## Pressure needed to reach a target density in Mg3ZnO4 (Pm-3m)

We look for the pressure at which the density of Mg3ZnO4 (Pm-3m) equals 4.430 g/cm³, allowing a tolerance of 0.020 g/cm³. The answer comes from calculations with SevenNet-0 in SevenNet 0.13.0. For this question, results exist at 0, 5, 10, 15 and 20 GPa only.

The first run, at 0 GPa, gives 4.290 g/cm³. Because pressure raises the density, a result that is too low tells us which side to search on. The next run uses 10 GPa and gives 4.552 g/cm³.

A linear estimate from the last two results puts the target near 5.3 GPa. We run the closest available setting, 5 GPa, and obtain 4.428 g/cm³. This meets the target within the tolerance, and the search stops after three runs.

Each run mentioned above appears in the table below, listed in the order of execution.

| pressure (GPa) | density (g/cm³) |
|---|---|
| 0 | 4.290 |
| 10 | 4.552 |
| 5 | 4.428 |